The aim was to find the biaxial strain in the (100) plane for which ZrTi3Si4 (Cmc2_1) has a mean nearest-neighbour distance of 2.4787 Å, to a tolerance of 0.0020 Å. Calculations were carried out with PET-OMat-S in UPET. Runs are available at -3, -1.5, 0, +1.5 and +3 % and at no other settings.

The first calculation, at 0 %, gave 2.5072 Å. The value obtained so far was too high. Since stretching a crystal usually moves its atoms apart, the next run used −3 %, which gave 2.4792 Å. With this value inside the tolerance, the search was concluded.